# Tuning the band gap of LiTaO3 (R3c) by strain along [0001] under uniaxial stress

The question addressed is which strain along [0001] under uniaxial stress gives LiTaO3 (R3c) a band gap of 3.82 eV to within 0.01 eV. The answer comes from a series of PBEsol calculations in the unnamed plane-wave code. The available settings are -1.6, -0.8, 0, +0.8 and +1.6 %, and runs at any other setting are not possible.

The first run, at +1.6 %, gives 3.76 eV.

With the starting setting at the edge of what is available and its result below the target, the search can only proceed in one direction. It moves to +0.8 %, where the calculation returns 3.78 eV.

Drawing a straight line through the two most recent results puts the target near -0.80 %, so the next run uses the closest available setting, -0.8 %, and obtains 3.82 eV.

With this, the target of 3.82 eV is met within the tolerance, and no further runs are needed.